Target: a density of states near the Fermi level of 0.71 states/eV per atom for SrAl2PbO6 (P4/mmm), within 0.01 states/eV per atom. The pressure is varied. Runs use PW91 in SIESTA. Runs are available only at 0, 4, 8, 12 and 16 GPa.

Run 1 at 16 GPa gives 0.50 states/eV per atom. Since the first value was too low and came from an end setting, the search can only move one way. It moves to 12 GPa, which gives 0.53 states/eV per atom. The last step moved toward the target but stopped short. A run further on, at 8 GPa, gives 0.58 states/eV per atom. A linear estimate from the last two runs puts the target at about -2.4 GPa. The next run is at 0 GPa, the nearest setting. Result: 0.71 states/eV per atom. This is within the tolerance. The search ends.